Tuning the mean nearest-neighbour distance of ZnCd2SeS2 (I-4m2) through the biaxial strain in the (001) plane

For ZnCd2SeS2 (I-4m2), the goal is a mean nearest-neighbour distance of 2.5080 Å within 0.0007 Å, and PET-OMat-S calculations in UPET 0.3.1 are used to find the biaxial strain in the (001) plane that achieves it. Because the runs could be performed only at -1, -0.5, 0, +0.5 and +1 %, the search for the wanted value is restricted to these settings.

We begin at 0 %, which yields 2.5011 Å.

The value so far was too low. Because stretching a crystal usually moves its atoms apart, the next run used +1 %, which gave 2.5078 Å. This lies within the tolerance, so the search ends here.